A target minimum direct gap among crystals that contain oxygen

Among 9 crystals that contain oxygen, we look for a minimum direct gap of 2.4 eV within 0.1 eV, computing each candidate with vdW-DF-cx in VASP 6.6.1. We take the crystal structures as relaxed with r2SCAN and do not relax them again. We start from the mean atomic mass, which is known for all candidates:

```
candidate	mean atomic mass (u)
Na2H3CO4F (P2_1/m)	13.09
Mg2GaIn3O8 (R-3m)	42.20
BaCaTi2O6 (Fm-3m)	36.91
Ca3HfGeO7 (I4mm)	40.28
TaNbO5 (P2_1/m)	50.55
GaIn3Cd2O8 (R-3m)	54.79
Zn2GaIn3O8 (R-3m)	48.07
Li3SbO4 (P-43n)	25.82
BaSr2Ti3O9 (P4/mmm)	40.01
```

Among crystals that contain oxygen, a higher mean atomic mass has mostly gone together with a smaller minimum direct gap in earlier results, and the search makes use of this. We begin with BaSr2Ti3O9 and find 2.1 eV. The result lies below the target. We move to a lower mean atomic mass and choose BaCaTi2O6 (36.91 u), which yields 1.8 eV. Against the rule of thumb, BaCaTi2O6 takes us further from the target, so the mean atomic mass alone does not decide. The search goes on. Since the result is too low, we go to a lower mean atomic mass: Li3SbO4, at 25.82 u, gives 2.4 eV. With its value inside the tolerance around the target of 2.4 eV, this crystal completes the search after three runs.